The question addressed here is what biaxial strain in the (001) plane gives Pt2SiGe (Pmma) a volume per atom of 16.3 Å³, within 0.1 Å³. It is answered by a sequence of PBE calculations in VASP. Calculations are available only at the following settings: -1.5, 0, +1.5 and +3 %.

The first run, at 0 %, gives 15.6 Å³. So far the result is too low. It is known that stretching a crystal usually gives it more volume. The search therefore moves to +3 %, which yields 16.3 Å³. The deviation from the target is within the tolerance, and the search stops here.